### Search of crystals that contain carbon for a given minimum direct gap

Which of 8 crystals that contain carbon has a minimum direct gap of 5.68 eV, within 0.20 eV? The minimum direct gap is calculated with r2SCAN in VASP 6.6.1, one candidate at a time. Earlier calculations give the following values of mean nearest-neighbour distance for the candidates:

<table>
<tr><th>candidate</th><th>mean nearest-neighbour distance (Å)</th></tr>
<tr><td>Si3GeC4 (P3m1)</td><td>1.894</td></tr>
<tr><td>MgAg2C2O6 (R-3)</td><td>1.562</td></tr>
<tr><td>SiC2 (Imm2)</td><td>1.688</td></tr>
<tr><td>ScAl2CNO (R-3m)</td><td>1.968</td></tr>
<tr><td>CsCSN (Pbcm)</td><td>1.818</td></tr>
<tr><td>CaZnC2O6 (R-3)</td><td>1.480</td></tr>
<tr><td>SrP2C (R-3m)</td><td>2.007</td></tr>
<tr><td>SiCO4 (F-43m)</td><td>1.402</td></tr>
</table>

Among crystals that contain carbon, those with a larger mean nearest-neighbour distance have mostly had a smaller minimum direct gap in earlier results, and the choice of candidates follows this.

1. CsCSN comes first and gives 4.54 eV.
2. Too low, hence a smaller mean nearest-neighbour distance. SiC2, at 1.688 Å, gives 2.14 eV.
3. Contrary to the rule of thumb, the value for SiC2 departs from the target. Other factors than mean nearest-neighbour distance matter, and the search goes on. Since the value is too low, the search moves to a smaller mean nearest-neighbour distance: SiCO4 (1.402 Å), giving 6.29 eV.
4. The last two results, joined by a straight line, reach the target at a mean nearest-neighbour distance of about 1.444 Å. Of the remaining crystals, CaZnC2O6 with 1.480 Å is closest. It gives 5.62 eV.

With the result inside the tolerance of the target, this crystal is the one sought. The search took four runs.